## Finding the biaxial strain in the (001) plane at which TaW2 (Fmmm) reaches a given minimum optical phonon frequency

In this exercise we look for the biaxial strain in the (001) plane at which TaW2 (Fmmm) has a minimum optical phonon frequency of 113 cm⁻¹, within 1 cm⁻¹. The calculations are done with PBE in the unnamed code. We are restricted to the settings -2.4, -1.2, 0, +1.2 and +2.4 %, and no other runs can be performed.

A first calculation at 0 % yields 116 cm⁻¹. Because the value is too high and one point fixes no direction, we take a second point at +1.2 %, where we find 119 cm⁻¹. A straight line through the last two runs reaches the target at about -1.2 %. The nearest available setting is -1.2 %, and it gives 113 cm⁻¹. This falls within the tolerance, and with it the search ends after three runs in all.